### ZrHfSiGeO8 (I-4): determination of the strain along [100] under uniaxial stress required for a specified band gap

This memo sets out a search for the strain along [100] under uniaxial stress giving ZrHfSiGeO8 (I-4) a band gap of 4.05 eV within 0.01 eV, using PBE calculations in GPAW. Calculations can only be run at the following settings: 0, +0.75, +1.5 and +2.25 %.

A first calculation at +0.75 % yields 4.00 eV. The value is below the target. With only one point the direction is unknown, so we tried +2.25 %, which gives 3.89 eV. A straight line through the last two runs reaches the target at about +0.07 %. The nearest available setting is 0 %, which gives 4.05 eV. This meets the target of 4.05 eV within tolerance. The search is complete after three runs.